**Thickness of a film with (110) faces required for a target minimum direct gap in InAs (zinc blende)**

The question here is at which thickness of a film with (110) faces the minimum direct gap of InAs (zinc blende) reaches 0.594 eV, within 0.050 eV. Calculations with LDA in PySCF are used to answer it. Structural relaxation was done in advance with PBEsol, and these calculations start from the relaxed structures. Runs are possible at 4.3, 6.4, 8.6 and 10.7 Å and at no other setting.

Starting at 4.3 Å, the calculation gives 1.569 eV. The starting setting sat at the edge of what is available, and the value it produced is too high. That leaves only settings on one side. Running 6.4 Å next gives 0.817 eV.

Going the same way, further than before, the run at 8.6 Å gives 0.795 eV. The last step went the right way but not far enough, so the next run is at 10.7 Å, further on. It gives 0.572 eV. The value falls within the tolerance of the target, which completes the search in four runs.